Finding a crystal with a given minimum direct gap among crystals of three elements

Here is the question. Which of these 16 crystals of three elements has a minimum direct gap of 2.389 eV, within 0.100 eV? We calculate the minimum direct gap one candidate at a time, with HSE06+D3(BJ) in VASP. Before these calculations, the crystal structures had been relaxed. The method for that was PBE+D3(BJ). One thing is known in advance: the mean atomic mass. This table gives it for each candidate.

| candidate | mean atomic mass (u) |
|---|---|
| Sb4Te3Se3 (Cm) | 110.7 |
| AgIO4 (I-42m) | 49.8 |
| Mg2AsI (R3m) | 62.6 |
| CuAsBr4 (C2/m) | 76.3 |
| Al3B5N8 (Pm) | 15.4 |
| BiSbTe3 (R3m) | 142.7 |
| Bi3SbTe6 (Cm) | 151.4 |
| SbAsF6 (Pm) | 38.8 |
| MgSnO2 (P4mm) | 43.8 |
| Ga3InTe4 (P3m1) | 104.3 |
| CdSn5O6 (Cm) | 66.8 |
| GeAsSe (Pnna) | 75.5 |
| Zn2PI (R3m) | 72.2 |
| SnSeS (P2_1/m) | 76.6 |
| La2SeS2 (P-3m1) | 84.2 |
| Sb4Se3S3 (Pm) | 82.0 |

For crystals of three elements, a higher mean atomic mass mostly goes with a smaller minimum direct gap. That is what earlier results show. So it guides which candidate we pick. We start with Zn2PI. The result is 1.722 eV. That is too low. So we want a crystal whose mean atomic mass is lower. We take AgIO4, with a mean atomic mass of 49.8 u. It gives 2.333 eV. That is close enough to the target. This crystal is the one, and it took two runs to find.